Locating a crystal with a specified density among crystals of space group P4/m

Which of the 12 crystals of space group P4/m has a density of 12.071 g/cm³, to within 0.300 g/cm³? The density is calculated for one candidate at a time with PBEsol in the unnamed code.

Below, the candidates are listed together with their mean atomic mass, which is known beforehand.

```
candidate      mean atomic mass (u)
CrReS6                           54
Ta2Al3                           89
Ti4NbRu5                         79
Te3SeO12                         41
LuYAl4C4                         42
Ta2Ga3                          114
LuYB4C4                          36
Ta2In3                          141
Li2ZrWO6                         38
Li2HfWO6                         47
Sr4Zr2HfTiO12                    48
Li2TaNbO6                        38
```

The search draws on a trend seen in earlier results for crystals of space group P4/m, where a higher mean atomic mass mostly comes with a higher density.

For the first candidate, Li2HfWO6, the result is 6.836 g/cm³. The result lies below the target. We therefore move to a higher mean atomic mass and try Ta2Ga3 (114 u), which gives 11.965 g/cm³. With this result inside the tolerance, the crystal sought has been found.